Locating the thickness of a film with (110) faces at which Mg2ZnCdO4 (P4mm) attains a required band gap

The aim here is to find the thickness of a film with (110) faces for which Mg2ZnCdO4 (P4mm) has a band gap of 1.221 eV, to within 0.020 eV. Calculations were carried out with VASP at the PBEsol level. Runs are available at 4.4, 6.6, 8.8 and 11 Å and at no other settings.

The initial setting of 4.4 Å results in 1.477 eV. Since the first run was made at an extreme setting and the value obtained was too high, the remaining settings all lie on one side. Of these, 8.8 Å is the next, and it gives 1.227 eV. This meets the target within the tolerance, and the search is therefore complete.